The elastic constant C33 across crystals that contain aluminium and the choice of a candidate

We search 11 crystals that contain aluminium for a crystal with an elastic constant C33 of 231 GPa, accepting deviations up to 7 GPa. Each candidate is calculated separately with PBEsol in SIESTA. For each candidate, the mean nearest-neighbour distance is already known from previous calculations, as the table shows.

| candidate | structure | mean nearest-neighbour distance (Å) |
|---|---|---|
| Al3SbAsP | P3m1 | 2.4615 |
| Al2PN | R3m | 2.0378 |
| YAlN2 | P4/mmm | 2.2820 |
| Sr5AlCd4 | P4/mmm | 3.3868 |
| AlP | NiAs type | 2.5232 |
| LaAlPbO4 | I4mm | 2.1001 |
| AlAs | wurtzite | 2.4670 |
| Al3As2P | I-4m2 | 2.4288 |
| AlTlAsP | R3m | 2.4564 |
| ZnAlPb | P4mm | 2.7726 |
| Al3CuP2Se2 | P-4m2 | 2.3893 |

Among crystals that contain aluminium, a larger mean nearest-neighbour distance has in earlier results mostly gone together with a lower elastic constant C33. The search uses this to decide which candidate to try. The first candidate is Al2PN, for which the elastic constant C33 comes out as 251 GPa. This is too high, so the next candidate should have a larger mean nearest-neighbour distance. We choose LaAlPbO4, whose mean nearest-neighbour distance is 2.1001 Å, and obtain 235 GPa. This lies within the tolerance around the target of 231 GPa, so this crystal is the one sought, found after two runs.